**Searching crystals that contain sodium for a wanted bulk modulus**

The goal here is to find, among 10 crystals that contain sodium, one with a bulk modulus of 15 GPa, within 3 GPa. Candidates were calculated one after another with MACE-MPA-0 in MACE.

The formation energy of each candidate is known from earlier calculations and listed below.

```
candidate,formation energy (eV/atom)
Na4GeO3 (Cc),-1.536
Na2NbSbO6 (R-3),-2.150
Na2AlGaSi4O12 (C2),-2.754
Ba2NaBrO6 (Fm-3m),-1.494
Na4ZnAsP (R3m),-0.404
Na3CuCl4 (P-43m),-1.502
NaGa2AgTe4 (I-4),-0.450
KNaPd4O6 (R3m),-0.891
Na2Li2TaNb3O12 (R3),-2.657
Na4MgAu (I422),-0.134
```

Earlier results for crystals that contain sodium show that those with a higher formation energy mostly have a lower bulk modulus. This guides the choice of the next candidate.

The search begins with Ba2NaBrO6, which gives 71 GPa. That is too high, so a crystal with a higher formation energy comes next: Na4MgAu, with a formation energy of -0.134 eV/atom. It gives 16 GPa. That matches the target of 15 GPa, and the search ends with this crystal.